Search over biaxial strain in the (0001) plane for a set volume per atom of Ga4SeS3 (P3m1)

The question is which biaxial strain in the (0001) plane brings the volume per atom of Ga4SeS3 (P3m1) to 23.0 Å³, within 0.1 Å³. Calculations with PBE+D3(BJ) in GPAW answer it. Runs are possible only at -1.6, -0.8, 0, +0.8 and +1.6 %.

Run one is at 0 %. It gives 22.5 Å³. So far the result is too low. Since stretching a crystal usually gives it more volume, the next setting is +0.8 %. It gave 22.7 Å³. A straight line through the last two runs reaches the target near +2.00 %. The nearest available setting is +1.6 %. It gives 23.0 Å³. This matches the target within the tolerance. The search ends here.